Among 8 crystals of two elements, a crystal with a maximum zone-centre phonon frequency without LO shift of 1154.01 cm⁻¹, within 20.00 cm⁻¹, was sought. Candidates were calculated one after another using PET-OMat-S in UPET.

The following values of mean nearest-neighbour distance, one per candidate, came from earlier calculations.

```
candidate  structure  mean nearest-neighbour distance (Å)
LaSm            R-3m                               3.6668
Si9C             I-4                               2.1427
Ga2O3           R-3c                               1.9539
CO2           P3_221                               1.4048
Cu3Pt2          R-3m                               2.5814
LiPd       CsCl type                               2.5920
ZnAu           Fd-3m                               2.7792
PtRu7         P4/mmm                               2.6564
```

Earlier results for crystals of two elements showed that those with a larger mean nearest-neighbour distance mostly had a lower maximum zone-centre phonon frequency without LO shift. This guided the choice of candidates.

The first candidate was Si9C, with a maximum zone-centre phonon frequency without LO shift of 673.26 cm⁻¹. Being too low, the value called for a crystal with a smaller mean nearest-neighbour distance. CO2, at 1.4048 Å, was chosen and gave 1153.25 cm⁻¹. This crystal met the tolerance, and the search ended with it. In total, two runs were made.